This section searches 8 crystals that contain boron for a crystal with a bulk modulus of 214.02 GPa, to within 7.00 GPa. Each candidate in turn is calculated in UPET with PET-OMat-S.

Each candidate has a formation energy known from earlier calculations. These values appear in the following table.

| candidate | structure | formation energy (eV/atom) |
|---|---|---|
| AlInB6Sb4P4 | Cm | 0.1834 |
| Al3GaB2As4P2 | Cm | −0.2063 |
| NiB | Cmcm | −0.2169 |
| MnCoNi2B2 | Fmm2 | −0.2790 |
| MnFe3B4 | Pm | −0.4042 |
| InBN2 | P-4m2 | 0.0054 |
| Ga3In2BSb6 | Pmm2 | 0.0305 |
| Ga2MoB2 | Imm2 | 0.1703 |

Earlier results for crystals that contain boron show that those with a higher formation energy mostly have a lower bulk modulus. This trend guides the choice of candidates.

The search starts with Ga2MoB2. Its bulk modulus is 146.36 GPa.

Since the value falls short of the target, the search moves to Ga3In2BSb6, whose formation energy of 0.0305 eV/atom is lower. Its result is 45.11 GPa.

Contrary to the rule of thumb, Ga3In2BSb6 lies further from the target than the previous candidate. The formation energy alone does not decide the outcome, and the search goes on. Being too low, the value points to a lower formation energy. Accordingly, MnFe3B4 (−0.4042 eV/atom) is calculated next, giving 238.08 GPa.

Being too high, the value points to a higher formation energy. Accordingly, MnCoNi2B2 (−0.2790 eV/atom) is calculated next, giving 215.39 GPa.

With this result inside the tolerance, the search among the crystals stops here.